# Search for the biaxial strain in the (0001) plane that yields a specified strain normal to the plane in CaZnO2 (P3m1)

For CaZnO2 (P3m1), the biaxial strain in the (0001) plane is sought at which a strain normal to the plane of −1.403 % is obtained, with a tolerance of 0.100 %. All runs were carried out with rigid-ion Morse in LAMMPS. The settings accessible to the calculations are restricted to -2, -1, +1 and +2 %.

At −1 %, a value of 0.725 % is obtained.

The last value was found to be too high. This points to the side of +2 %, because a crystal that is stretched in a plane usually gets thinner across it, and a value of −1.461 % was obtained with that setting.

The target value, −1.403 %, is thus reached within the tolerance, and the search was stopped.